### Which share of Ti replaced by Nb gives TiC (rock salt) the wanted entropy at 298 K

Target: an entropy at 298 K of 17.1 J/(K·mol of atoms) ± 0.3 J/(K·mol of atoms) for TiC (rock salt), by adjusting the share of Ti replaced by Nb. Calculations: PBEsol, Quantum ESPRESSO 7.5. Settings available for runs: 0, 25, 50, 75 and 100 %. Intermediate values are not covered.

At 75 %, the calculation gives 15.6 J/(K·mol of atoms). This falls short of the target. A run at 50 % is needed to see which way to go, and it yields 14.6 J/(K·mol of atoms). The result moved away from the target, and the next run goes the other way, to 100 %. It gives 17.1 J/(K·mol of atoms). That is close enough to the target of 17.1 J/(K·mol of atoms), and no further runs are needed.